Identification among crystals of space group Amm2 of a crystal with a given density

This entry records the search for a crystal, among 11 crystals of space group Amm2, with a density of 6.0 g/cm³, within 0.4 g/cm³. The density is calculated with MACE-MPA-0 in MACE 0.3.16, one candidate at a time.

The values of the mean atomic mass, known beforehand for all candidates, are given in the table below.

```
candidate    mean atomic mass (u)
CuAg6Pt7                   148.31
HfPbO3                      86.74
TaNbW                      152.57
Al5Rh                       39.64
ZnBe3O4                     19.55
KScRu2O6                    38.22
MnFePdPt5                  149.08
Sr2ScTaO6                   49.71
Sr2ZrPbO6                   56.97
Ta3B2C                      96.08
Pd3PtSi2Ge2                 89.47
```

Among crystals of space group Amm2, earlier results indicate that a higher mean atomic mass mostly goes with a higher density. The choice of candidates follows this trend.

The first candidate is HfPbO3, whose density comes out as 9.9 g/cm³. Too high, so Sr2ScTaO6 is tried next, with a lower mean atomic mass of 49.71 u. Its result is 6.0 g/cm³. This is close enough to the target of 6.0 g/cm³, and the search concludes with this crystal after two runs.